Which of the crystals that contain indium has the elastic constant C11 we are after?

This example shows how to search 13 crystals that contain indium for an elastic constant C11 of 189 GPa, to within 9 GPa, by calculating the elastic constant C11 of one candidate at a time with SevenNet-l3i5+D3(BJ) in SevenNet. Here is the formation energy of each candidate, as found in earlier calculations.

| candidate | formation energy (eV/atom) |
|---|---|
| RbInH8N4 (P4/n) | -0.341 |
| Ga3InS4 (P3m1) | -0.671 |
| InBPN (R3m) | -0.251 |
| AlInO3 (R3c) | -2.327 |
| AlGaIn2O6 (P-6m2) | -2.073 |
| In2CS (R3m) | 0.119 |
| ScZnInO4 (R3m) | -2.230 |
| Ga2InSb3 (P6_3mc) | -0.052 |
| ZnInTlO4 (R3m) | -1.220 |
| AlInO3 (R3m) | -2.342 |
| In2SeS (P-6m2) | -0.544 |
| Ga3InTe4 (P3m1) | -0.291 |
| InAs (zinc blende) | -0.170 |

We can use earlier results for crystals that contain indium here: those with a higher formation energy mostly have a lower elastic constant C11, so this guides the choice. The first candidate is Ga2InSb3. Its elastic constant C11 comes out as 57 GPa. Too low. Following the rule of thumb, we move to a lower formation energy and try Ga3InS4 (-0.671 eV/atom), which gives 89 GPa. We are below the target, so we go to ZnInTlO4, whose formation energy is lower at -1.220 eV/atom. This gives 185 GPa. This is close enough, so this crystal is our answer after three runs.